**Crystals that contain indium and the search for a wanted maximum zone-centre phonon frequency without LO shift**

The task is to find, among 14 crystals that contain indium, a crystal with a maximum zone-centre phonon frequency without LO shift of 236.45 cm⁻¹ within 20.00 cm⁻¹. We use PET-MAD-S 1.6 in UPET 0.3.1 and treat the candidates one by one.

Earlier calculations give the bulk modulus of each candidate, as the following table lists.

```
candidate           bulk modulus (GPa)
InMo3 (Fm-3m)                   205.01
BaIn3 (Cu3Au type)               31.07
InCuSeS (R3m)                    56.08
InCu4Sn (F-43m)                  96.43
Y3Al2InN6 (Cm)                  121.11
Sc3Ga2InN6 (C2)                 213.83
Na2InBr2Cl (P3m1)                21.79
Ga3In2P5 (R3m)                   72.13
In5Ag2 (C2/m)                    50.92
GaIn2N3 (Imm2)                  151.47
InCuSe2 (P3m1)                   55.16
Ga2InBi3 (P3m1)                  38.87
Al2InN3 (Immm)                  239.54
In2TeC (R3m)                     56.14
```

The choice of candidates draws on earlier results for crystals that contain indium: within this group, a higher maximum zone-centre phonon frequency without LO shift mostly accompanies a higher bulk modulus.

We take Sc3Ga2InN6 first and obtain a maximum zone-centre phonon frequency without LO shift of 657.82 cm⁻¹.

Since the result exceeds the target, the next candidate has a lower bulk modulus. We take Ga3In2P5 (72.13 GPa) and find 380.46 cm⁻¹.

The value lies above the target. We therefore choose BaIn3, with a lower bulk modulus of 31.07 GPa, and obtain 117.02 cm⁻¹.

From a linear estimate through the last two points, the target requires a bulk modulus near 49.68 GPa. The nearest remaining candidate is In5Ag2, at 50.92 GPa, which gives 133.26 cm⁻¹.

We are below the target and move to In2TeC, whose bulk modulus of 56.14 GPa is higher. This gives 531.34 cm⁻¹.

This result is too high, so we turn to a crystal with a lower bulk modulus: InCuSe2, whose bulk modulus is 55.16 GPa. It gives 234.84 cm⁻¹.

With this crystal the search reaches its goal. It takes six runs in all.